This section identifies which of 14 films with (11-20) faces has an ionisation energy of 3.83 eV, within 0.10 eV. The ionisation energy is calculated for one candidate at a time with r2SCAN in VASP 6.6.1.

The band gap of every candidate is known from earlier calculations and is given in the following table.

```
candidate         crystal structure             film  band gap (eV)
In5As4P(11-20)                  R3m            4.3 Å            1.9
BaAgBi(11-20)              P6_3/mmc            9.8 Å            0.6
HfSiC2(11-20)                   R3m            8.3 Å            1.0
NaBiO3(11-20)                   R-3            5.6 Å            1.4
Si2GeSn(11-20)                  R3m  8.3 Å, H-capped            1.4
KInS2(11-20)                   R-3m            7.8 Å            3.0
Mg2Cd3Te5(11-20)                R3m            6.9 Å            2.3
GaInSbP(11-20)                 P3m1            4.2 Å            1.6
Zn2HgTe3(11-20)                P3m1            4.4 Å            2.1
SrGeTeO6(11-20)                P312           10.2 Å            2.3
Li5NCl2(11-20)                 R-3m            7.2 Å            2.1
Al2CO(11-20)                  P-6m2            3.5 Å            2.6
GaAs(11-20)                wurtzite           10.2 Å            1.6
AlGa4As5(11-20)                 R3m            8.0 Å            1.3
```

For films with (11-20) faces, previous results show a higher ionisation energy in most cases where the band gap is larger. This relation directs the search.

The search begins with Si2GeSn(11-20), whose ionisation energy comes out as 4.71 eV.

This is too high, so a crystal with a smaller band gap is taken next: HfSiC2(11-20), whose band gap is 1.0 eV. It gives 3.84 eV.

The target of 3.83 eV is reached by HfSiC2(11-20), with 3.84 eV, after two runs.